**Crystals of space group Cm screened for a given effective hole mass**

Calculations with PW91 in SIESTA 5.4.2 were made, one candidate at a time, to find which of 13 crystals of space group Cm had an effective hole mass of 1.2 mₑ within 0.1 mₑ. The crystal structures had been relaxed with PBE beforehand.

Earlier calculations had already given the band gap of every candidate. These values are listed below.

```json
[
  {"candidate": "Ge2SnTe2Se", "band gap (eV)": 0.32},
  {"candidate": "Al6Sb3AsP2", "band gap (eV)": 0.44},
  {"candidate": "Zn2Cd2HgS5", "band gap (eV)": 1.04},
  {"candidate": "ScAlGa2In2N6", "band gap (eV)": 1.27},
  {"candidate": "ScAl2GaIn2N6", "band gap (eV)": 1.52},
  {"candidate": "AlGa4As5", "band gap (eV)": 0.46},
  {"candidate": "Al6Sb3As2P", "band gap (eV)": 0.46},
  {"candidate": "MgZnO2", "band gap (eV)": 1.98},
  {"candidate": "AlGa2As3", "band gap (eV)": 0.56},
  {"candidate": "Al3Ga2Sb3As2", "band gap (eV)": 0.39},
  {"candidate": "ScAl3In2N6", "band gap (eV)": 1.76},
  {"candidate": "Si9Ge5", "band gap (eV)": 0.58},
  {"candidate": "AlGa3O6", "band gap (eV)": 2.36}
]
```

The choice was guided by earlier results for crystals of space group Cm, in which a larger band gap mostly went with a larger effective hole mass.

1. The first candidate was Ge2SnTe2Se, with an effective hole mass of 0.3 mₑ.
2. Being too low, the result pointed to a larger band gap. Zn2Cd2HgS5 (1.04 eV) was calculated next and gave 0.3 mₑ.
3. The value was below the target. A larger band gap was needed, and ScAl3In2N6, at 1.76 eV, gave 1.1 mₑ.

This crystal met the target within the tolerance, so the search ended here.